Among 11 films with (010) faces, we look for an ionisation energy of 4.56 eV, with a tolerance of 0.10 eV. The ionisation energy is calculated with WC in GPAW, one crystal after another. The crystal structures were relaxed beforehand with r2SCAN.

From earlier calculations, the candidates have the following band gaps.

| candidate | crystal structure | film | band gap (eV) |
|---|---|---|---|
| Sr3As4(010) | Fdd2 | 4.4 Å | 1.039 |
| Tl3AsSe2S(010) | Cm | 9.6 Å | 1.281 |
| TiGeO4(010) | Cmmm | 13.0 Å | 1.313 |
| Al3InN4(010) | Cm | 8.0 Å | 1.577 |
| Al2SiGeO7(010) | Cm | 7.8 Å | 2.946 |
| Li5AlO4(010) | Pmmn | 12.8 Å | 3.314 |
| MgZnO2(010) | Pmc2_1 | 16.8 Å | 1.665 |
| TiSiO4(010) | Pmc2_1 | 15.3 Å | 3.122 |
| CdPbAsP(010) | Cc | 12.9 Å | 0.274 |
| Ge2BiSbTe5(010) | Cm | 12.1 Å | 0.658 |
| SnSiO4(010) | P2_12_12 | 4.9 Å | 2.989 |

Among films with (010) faces, a larger band gap has in earlier results mostly gone with a higher ionisation energy, and we use this to pick the next candidate.

We start with Li5AlO4(010), which gives 4.77 eV. We need a lower value, so we choose SnSiO4(010) with its smaller band gap of 2.989 eV. It gives 7.93 eV. The rule of thumb fails for SnSiO4(010), whose result lies further from the target. So the band gap is only part of the story, and we go on. Since the value is too high, we move to Ge2BiSbTe5(010), which has a smaller band gap (0.658 eV). The result is 4.54 eV. So this is the crystal that matches the target of 4.56 eV, and the search ends.